This brief searches 10 crystals that contain vanadium for one whose density of states near the Fermi level is 0.72 states/eV per atom, to within 0.01 states/eV per atom. Each candidate is calculated in turn with PBEsol, using VASP 6.6.1. All geometries had been relaxed with PBE prior to the calculations reported here.

Already available for all candidates is the mean atomic mass, shown in the table.

| candidate | structure | mean atomic mass (u) |
|---|---|---|
| Zr3VN | Cmcm | 67.72 |
| ScVC2 | R-3m | 29.98 |
| VNiSi2Ge2 | F222 | 51.84 |
| TaVSe5 | Pm | 89.54 |
| V3Co2NiSi3 | P3m1 | 45.96 |
| VNiPt | Imm2 | 101.57 |
| Ti3VB4 | Pm | 29.72 |
| Hf3VB4 | Pm | 78.71 |
| VNi4Mo | C2/m | 63.61 |
| Zr3VB4 | Pm | 45.98 |

Among crystals that contain vanadium, a higher mean atomic mass mostly goes with a higher density of states near the Fermi level, according to earlier results. The search uses this to choose the next candidate. The first candidate is ScVC2, and its density of states near the Fermi level comes out as 0.22 states/eV per atom. Too low. A higher mean atomic mass should help, so TaVSe5 (89.54 u) comes next and yields 0.72 states/eV per atom. This crystal is the one that was looked for, and the search ends here.